There are 11 crystals of space group P2/m to choose from. We want one with a degree of spin polarisation near the Fermi level of 23.09 %, give or take 3.00 %. We calculate one candidate at a time with r2SCAN in VASP. The relaxation of the structures was done beforehand, with rev-vdW-DF2.

We already know the mean atomic mass for all candidates. The table shows these values.

| candidate | mean atomic mass (u) |
|---|---|
| PtReTe4 | 148.62 |
| CrPtSe4 | 93.83 |
| VPtS4 | 62.38 |
| NbFeTe4 | 109.86 |
| TaCrTe4 | 123.89 |
| HfVTe4 | 123.31 |
| CrPtS4 | 62.55 |
| HfVTe2S2 | 91.46 |
| NbFeS4 | 46.17 |
| TiCrS4 | 38.02 |
| NbFeSe4 | 77.44 |

Earlier results for crystals of space group P2/m show a trend. Those with a higher mean atomic mass mostly have a lower degree of spin polarisation near the Fermi level. I used this to choose the next candidate.

1. For NbFeTe4, the first candidate, we get 2.72 %.
2. The result is below the target. The next candidate should have a lower mean atomic mass. We choose NbFeSe4, at 77.44 u. It gives 8.76 %.
3. Since the result is too low, we look for a lower mean atomic mass. VPtS4 has 62.38 u. Its result is 67.66 %.
4. From the last two results, a straight line suggests a mean atomic mass near 73.78 u. We take CrPtS4, whose mean atomic mass is 62.55 u. The result is 21.74 %.

That matches the target of 23.09 % within the tolerance. The search ends with this crystal.